Finding the biaxial strain in the (001) plane that gives Si2Ge3Sn (I-4m2) a chosen density

GFN1-xTB calculations in tblite are used to find the biaxial strain in the (001) plane at which the density of Si2Ge3Sn (I-4m2) equals 4.393 g/cm³ to within 0.005 g/cm³. Runs are available at 0, +1, +2 and +3 % and at no other settings.

Starting at +2 %, we get a result of 4.359 g/cm³. The value obtained so far is too low. Since stretching a crystal usually lowers its density, the next run uses +1 %, which gives 4.393 g/cm³. The result is close enough to the target of 4.393 g/cm³, and no further runs are needed.